A search over films with (110) faces that contain niobium for a given surface energy

Among 12 films with (110) faces that contain niobium, I looked for one with a surface energy of 2.030 J/m² to within 0.040 J/m². The calculations were done with MACE-MPA-0 in MACE, one candidate at a time. For reference, these are the mean nearest-neighbour distances of the candidates, known from earlier calculations:

| candidate | crystal structure | film | mean nearest-neighbour distance (Å) |
|---|---|---|---|
| Ti3NbN4(110) | P4/mmm | 8.6 Å | 2.06 |
| NbC(110) | zinc blende | 10.2 Å | 2.05 |
| TiNbRu2(110) | P4/mmm | 4.3 Å | 2.61 |
| YNbO4(110) | C2/c | 14.4 Å | 1.97 |
| TaNb2CN2(110) | I4mm | 6.6 Å | 2.14 |
| NbNO(110) | I4_1md | 7.0 Å | 1.91 |
| TaNbC2(110) | P4/mmm | 4.4 Å | 2.14 |
| TiNb(110) | I4_1/amd | 9.1 Å | 2.71 |
| NbGaO4(110) | C2/m | 7.2 Å | 1.86 |
| HfTiNbN3(110) | I4mm | 4.4 Å | 2.15 |
| NbNiSi(110) | half-Heusler | 5.9 Å | 2.38 |
| Nb(110) | bcc | 4.6 Å | 2.81 |

Among films with (110) faces that contain niobium, a larger mean nearest-neighbour distance has mostly gone with a higher surface energy in earlier results. That helped decide which candidate to try.

The first calculation, for TiNb(110), gave 1.733 J/m². That is too low, so the next candidate has a larger mean nearest-neighbour distance: Nb(110), with 2.81 Å. It gave 2.014 J/m². Since that is close enough to 2.030 J/m², this crystal is the one the search was meant to find, and the search ends after two runs.